Using VASP 6.6.1 with mBJ, we calculate the band gap of 14 crystals of space group Cm one at a time until one comes within 0.2 eV of 2.5 eV. Before these calculations, all structures were relaxed with PBE.

For guidance, the table below gives the known mean atomic mass of every candidate.

```
candidate     mean atomic mass (u)
LuGa3O6                       48.0
Mg4CdO5                       29.0
Cd3TeSeS                      96.0
AlGaIn3Sb5                   105.0
Zn2HgO3                       63.2
AlGa2InAs4                    72.6
MgZn4CdO6                     41.2
InTlBi2F8                     74.1
Sc4AlInN6                     33.8
AlGa2InSb3As                  90.2
In4SbAsP2                     89.7
Al2GaSb3                      81.5
Zn5Cd3Se3S5                   66.3
Ge2Sb2Te5                    114.1
```

The choice is guided by earlier results for crystals of space group Cm: those whose mean atomic mass is higher mostly have a band gap that is smaller. Starting with In4SbAsP2, the calculation gives 0.3 eV. That is too low, so we turn to a crystal with a lower mean atomic mass: LuGa3O6, whose mean atomic mass is 48.0 u. It gives 4.5 eV. A linear estimate from the last two results points to a mean atomic mass near 67.9 u. The nearest remaining candidate is Zn5Cd3Se3S5, at 66.3 u, which yields 2.5 eV. So this crystal is the one sought, found in three runs.